## Finding a crystal with a wanted elastic constant C11 among crystals of space group R-3m

The question was which of 9 crystals of space group R-3m has an elastic constant C11 of 402.0 GPa, within 10.0 GPa. The elastic constant C11 had to be calculated with PET-MAD-S 1.6 in UPET for one candidate at a time. The table below lists the mean nearest-neighbour distance of each candidate, as known from earlier calculations.

| candidate | mean nearest-neighbour distance (Å) |
|---|---|
| GaInBi2 | 3.01 |
| La2ZnGaAg4 | 2.89 |
| Zr5SiN8 | 2.05 |
| Ti5SiN8 | 1.95 |
| Hf3PtS8 | 2.48 |
| La2CF | 2.66 |
| Zn5TeS4 | 2.54 |
| La2GaAu4Sb | 2.91 |
| Hf5SiN8 | 2.04 |

The search was guided by a trend seen in earlier results for crystals of space group R-3m, namely that a larger mean nearest-neighbour distance mostly comes with a lower elastic constant C11.

The first calculation, for Zn5TeS4, gave 14.1 GPa. That is too low, so I took a crystal with a smaller mean nearest-neighbour distance next: Ti5SiN8, with a mean nearest-neighbour distance of 1.95 Å. It gave 417.9 GPa. On a straight line through the two latest results, the target corresponds to a mean nearest-neighbour distance of about 1.97 Å. Among the remaining crystals, Hf5SiN8 is closest at 2.04 Å. It gave 399.4 GPa. The search can stop here, as this crystal matches the target value, 402.0 GPa.